**A target effective electron mass among single layers**

The goal is an effective electron mass of 0.604 mₑ, with a tolerance of 0.020 mₑ, among 8 single layers. We work through them one by one with PBEsol calculations in FLEUR. From earlier calculations, we already know the minimum direct gap of each candidate:

| candidate | minimum direct gap (eV) |
|---|---|
| Sb2TeSe2 | 0.940 |
| BaBi2Te4 | 1.322 |
| Sb4Se5S | 1.116 |
| CaHI | 3.931 |
| SnO2 | 3.323 |
| CaHBr | 4.075 |
| PbBi2Te4 | 1.203 |
| HfO2 | 5.044 |

We can lean on what is known for single layers. There, those with a larger minimum direct gap have mostly shown a larger effective electron mass, and this guides the choice. The first candidate is PbBi2Te4, which gives 0.092 mₑ. The result is below the target, so we pick a crystal with a larger minimum direct gap, namely SnO2 at 3.323 eV, and get 0.352 mₑ. The value is below the target, so we move to CaHBr, with its larger minimum direct gap of 4.075 eV. It gives 0.547 mₑ. Since that's too low, we look for a larger minimum direct gap. For HfO2 the minimum direct gap is 5.044 eV, and the result is 1.424 mₑ. Think of it as an interval on the number line, from 4.075 eV to 5.044 eV. That's where the minimum direct gap ought to be, given the results and the rule behind the search. Every untried candidate lies outside it. The nearest point we actually reached is CaHBr, at 0.547 mₑ, so the search ends there.